We want the static permittivity of Ca3P2 (P-3m1) to equal 17.06, within 0.05. The setting we vary is the strain along [11-20] under uniaxial stress. Each run is a PBEsol calculation in VASP. Keep in mind that only a few settings are available. They are -2, -1, 0, +1 and +2 %.

Let us start with 0 %. The result is 16.76. The value falls short of the target. To learn which way to go, we need another point. At +2 % we obtain 17.29. A linear estimate from the last two runs points to about +1.1 %. We cannot use that exact value. The closest setting is +1 %, and it gives 17.03. This is within the tolerance. So the search stops here.